A minimum direct gap of 2.477 eV, within 0.200 eV, is looked for among 17 crystals that contain sulfur. Candidates are calculated singly with evGW0@r2SCAN in VASP. The crystal structures had been relaxed with r2SCAN before these calculations.

The mean atomic mass is already known for each candidate and is listed below.

| candidate | structure | mean atomic mass (u) |
|---|---|---|
| Ag4SiGeS6 | P1 | 60.38 |
| NaGaHg2Se3S | Cm | 95.36 |
| Ag2S | Cmcm | 82.60 |
| ZnAg2SnSe3S | Cm | 83.60 |
| NaInS2 | I-42d | 50.48 |
| LiInS2 | I-42d | 46.47 |
| ZnAu2SnSe3S | Cm | 105.88 |
| BaPtS3 | P6_3/mmc | 85.72 |
| Li3PS4 | I-42m | 22.50 |
| MgAg2SnS4 | Ama2 | 60.87 |
| LiIrS2 | P-3m1 | 65.82 |
| MgZn3S4 | P3m1 | 43.59 |
| NaIrS2 | P-3m1 | 69.83 |
| Sr2Sb2S3O2 | C2/m | 60.77 |
| TeSO6 | R-3 | 31.96 |
| AlGaAg2S4 | I-42m | 55.09 |
| Ca2MgS3 | P-3m1 | 33.44 |

Among crystals that contain sulfur, a higher mean atomic mass has mostly been found together with a smaller minimum direct gap in earlier results. The choice of the next candidate was guided by this. MgAg2SnS4 is calculated first, and its minimum direct gap comes out as 1.437 eV. Too low a value is found, so the search moves to a lower mean atomic mass. For MgZn3S4, with 43.59 u, 4.038 eV is obtained. The linear estimate from the last two results is a mean atomic mass of about 53.96 u. The remaining candidate nearest to that is AlGaAg2S4, at 55.09 u, and it gave 2.488 eV. The target of 2.477 eV is met within the tolerance, so this crystal is the one that was looked for.